**Which of the crystals that contain oxygen has the band gap we want**

We're looking through 9 crystals that contain oxygen for a band gap of 2.92 eV, with a tolerance of 0.06 eV. The band gap of each candidate is calculated with mBJ in VASP as we go. These calculations start from structures relaxed earlier with another method, namely PBE. For every candidate, we already know the mean atomic mass, listed here:

```
candidate  structure  mean atomic mass (u)
TaPb2BiO6        R-3                  90.0
HfSnO4          Cmmm                  60.2
LaScNb2O8        I-4                  41.5
Li2ZrWO6          R3                  38.5
SiGeO4       P-42_1m                  27.5
SiGe3O8           C2                  31.2
HfSn3O8           Pm                  55.2
GaCuO2      P6_3/mmc                  41.3
Sc2HfGeO7     Cmc2_1                  41.2
```

Earlier results for crystals that contain oxygen show that those with a higher mean atomic mass mostly have a smaller band gap, so we use that to choose. First up is GaCuO2, at 1.15 eV. This undershoots. The search turns to SiGeO4, whose mean atomic mass is lower at 27.5 u. The result is 4.36 eV. Taking a straight line through the last two results, the target lands at a mean atomic mass near 33.7 u, so we try SiGe3O8, at 31.2 u, and get 6.24 eV. Here the rule of thumb fails, since SiGe3O8 ends up further from the target, so something besides the mean atomic mass plays a part. To bring the value down, Sc2HfGeO7 (mean atomic mass 41.2 u, so higher) is tried: 2.96 eV. So this is the crystal we were looking for.